### Which of the films with (10-10) faces that contain indium had the surface energy we wanted

The question was which of 12 films with (10-10) faces that contain indium had a surface energy of 0.42 J/m², within 0.05 J/m². We calculated the surface energy one candidate at a time, with PBEsol in GPAW. Earlier calculations had already given us the mean nearest-neighbour distance of all the candidates. They are listed here.

```
candidate          crystal structure    film  mean nearest-neighbour distance (Å)
AlInO3(10-10)               P6_3/mmc   8.5 Å                                 1.91
In3Ni2(10-10)                  P-3m1   3.8 Å                                 2.48
InAg3(10-10)                   P-3m1   5.2 Å                                 2.78
Sc2Al3InN6(10-10)               P31m   4.9 Å                                 1.90
Ga2InTl3C3(10-10)              P-62m  10.7 Å                                 2.32
In(10-10)                   P6_3/mmc  11.4 Å                                 3.24
InCuO2(10-10)                   R-3m   4.8 Å                                 1.88
ScInN2(10-10)                   R-3m   5.6 Å                                 2.08
Na2Li4InSb(10-10)               R-3m   4.2 Å                                 2.82
Sc2In(10-10)                P6_3/mmc   4.3 Å                                 2.91
InP(10-10)                  wurtzite  14.4 Å                                 2.51
InAs(10-10)                 wurtzite  14.9 Å                                 2.61
```

For films with (10-10) faces that contain indium, earlier results suggested that when the mean nearest-neighbour distance was larger, the surface energy was mostly lower. That steered the choice. The first candidate was In3Ni2(10-10), and its surface energy came out as 1.44 J/m². With the result above the target, we chose In(10-10), which had a larger mean nearest-neighbour distance at 3.24 Å, and got 0.44 J/m². That matched 0.42 J/m², which made this the crystal we had been after.